At which share of Hg replaced by Cd does the volume per atom of HgTe (zinc blende) come to 33.842 Å³, within 0.010 Å³? Stillinger-Weber calculations in LAMMPS were used to find out. Runs were restricted to 0, 25, 50, 75 and 100 %.

At 25 %, the initial run yielded 33.769 Å³. Too low. A further run at 50 % was made to establish the direction and returned 33.840 Å³. At 50 %, the value of 33.840 Å³ was within tolerance, and the search ended after two runs.